### Which of the crystals of space group C222 reaches the wanted formation energy

Among 11 crystals of space group C222, which has a formation energy of -2.163 eV/atom, within 0.100 eV/atom? To find out, we calculated the formation energy of one candidate at a time with PBEsol in VASP. The table below gives the volume per atom for each candidate, as obtained in earlier calculations.

\begin{tabular}{lr}
\hline
candidate & volume per atom (Å³) \\
\hline
HfTiV2O8 & 11.58 \\
SiGePb2 & 24.17 \\
ScNb2AlO8 & 12.22 \\
CoCuSn8 & 22.45 \\
Mg5Ga2In & 20.51 \\
PdPtPb8 & 26.94 \\
Co2NiCu2Ru3 & 11.76 \\
Na4AuPd3Pb4 & 22.36 \\
Hf2GeO6 & 21.68 \\
Ti2TaNbSi8 & 14.08 \\
Fe3CoB4 & 7.75 \\
\hline
\end{tabular}

In earlier results for crystals of space group C222, the volume per atom and the formation energy mostly rise together, so that a larger volume per atom goes with a higher formation energy. We use this to pick candidates.

The first candidate is Na4AuPd3Pb4, whose formation energy comes out as -0.264 eV/atom.

This is above the target, so we turned to ScNb2AlO8, whose volume per atom of 12.22 Å³ is smaller. Its result is -3.006 eV/atom.

The linear estimate based on the last two results is a volume per atom of about 15.34 Å³. We therefore calculated Ti2TaNbSi8, whose volume per atom of 14.08 Å³ is the closest among those left, and obtained -0.647 eV/atom.

We ended the search at this point. Both the values obtained so far and the rule used to pick candidates indicate that the wanted crystal should have a volume per atom between 12.22 Å³ and 14.08 Å³. No candidate left untried lies in this window. The nearest value came from ScNb2AlO8 (-3.006 eV/atom).